# Screening crystals that contain gallium by band gap

The question was which of 12 crystals that contain gallium has a band gap of 0.534 eV, to within 0.100 eV. I calculated the band gap for one candidate at a time with WC in SIESTA.

For each candidate, the formation energy is known from earlier work, and I've listed it below.

| candidate | structure | formation energy (eV/atom) |
|---|---|---|
| AlGa2N3 | Cmc2_1 | -1.0424 |
| GaInSb2 | P-4m2 | -0.0882 |
| GaAlAs2 | Cm | -0.3991 |
| Al2Ga3InAs6 | Cm | -0.3408 |
| AlGa2InO6 | R3 | -2.1287 |
| Al3GaSe6 | R3 | -0.7856 |
| Ga4AsP3 | Pm | -0.3651 |
| GaN | wurtzite | -0.7678 |
| GaIn2SbAs2 | P3m1 | -0.1262 |
| BaGaCuP2 | I-4m2 | -0.6524 |
| Al3GaTe3Se | Immm | -0.3354 |
| Ga2InAs2P | P3m1 | -0.2858 |

Among crystals that contain gallium, a higher formation energy usually goes with a smaller band gap, at least in earlier results. That steered which candidates I picked.

1. GaAlAs2 was calculated first and gave a band gap of 1.052 eV.
2. Too high, so I moved to a crystal with a higher formation energy, namely GaInSb2 (-0.0882 eV/atom), which gave 0.000 eV.
3. A linear estimate based on the last two runs points to a formation energy of about -0.2460 eV/atom, so I took Ga2InAs2P, whose formation energy of -0.2858 eV/atom is the nearest remaining. It gave 0.269 eV.
4. Fitting a straight line to the last two results gives a formation energy of -0.4805 eV/atom or so for the target. Among the rest, Ga4AsP3 is closest at -0.3651 eV/atom, and its value came to 1.070 eV.
5. That is too high, so the next candidate had a higher formation energy: Al3GaTe3Se, at -0.3354 eV/atom. It gave 0.000 eV.
6. The value falls short, which calls for a lower formation energy. Al2Ga3InAs6, with -0.3408 eV/atom, gave 0.570 eV.

This crystal fits the target, so no further candidates needed checking.